Which of these 14 crystals that contain titanium has a density of states near the Fermi level of 0.550 states/eV per atom, within 0.020 states/eV per atom? We calculate the density of states near the Fermi level one candidate at a time with PBE in FLEUR MaX-R8.1. Before these calculations, the structures had been relaxed with PBEsol.

The mean atomic mass of each candidate is already known and listed here.

```
candidate,mean atomic mass (u)
TiCo3Pt3Mo (P-4m2),113.2
TiMo (Cmmm),71.9
TiNiSi2 (P4/mmm),40.7
TiNbC2 (P4/mmm),41.2
CsTiBr3 (P6_3/mmc),84.1
TiB2 (P6/mmm),23.2
Ti2GeC (P6_3/mmc),45.1
ZrHf2TiN4 (I-4m2),69.0
TiMoC (P31m),51.9
TiMo3 (Pm-3n),83.9
TiWCN (R3m),64.4
TiAl4Ni (Amm2),35.7
TiGe (I-4m2),60.2
TiNbN2 (I4_1/amd),42.2
```

The choice follows a trend seen for crystals that contain titanium. Earlier results show that a higher mean atomic mass mostly comes with a higher density of states near the Fermi level. The first calculation, for ZrHf2TiN4, gives a density of states near the Fermi level of 0.352 states/eV per atom. That is too low, so the next pick has a higher mean atomic mass: CsTiBr3, at 84.1 u. It gives 0.557 states/eV per atom. That matches the target 0.550 states/eV per atom within the tolerance, so this is the crystal we wanted.